We look among 9 crystals with the rock-salt structure for one with a bulk modulus of 111 GPa, within 9 GPa. The candidates are calculated one after the other with revPBE, using SIESTA 5.4.2.

The table below lists the mean nearest-neighbour distance of each candidate, taken from earlier calculations.

```
candidate  mean nearest-neighbour distance (Å)
TiN                                       2.14
HgO                                       2.48
ZrC                                       2.36
HfC                                       2.34
NbC                                       2.25
LaBi                                      3.36
HgS                                       2.78
TaC                                       2.25
TiC                                       2.18
```

Earlier results for crystals with the rock-salt structure show that those with a larger mean nearest-neighbour distance mostly have a lower bulk modulus. This guides the choice of the next candidate. First, NbC is calculated, giving 298 GPa. That is too high, so the next candidate is a crystal with a larger mean nearest-neighbour distance: HgS, whose mean nearest-neighbour distance is 2.78 Å. It gives 79 GPa. The result is below the target. We therefore move to a smaller mean nearest-neighbour distance and take HgO (2.48 Å), which gives 114 GPa. That matches the target, 111 GPa, and the search ends here.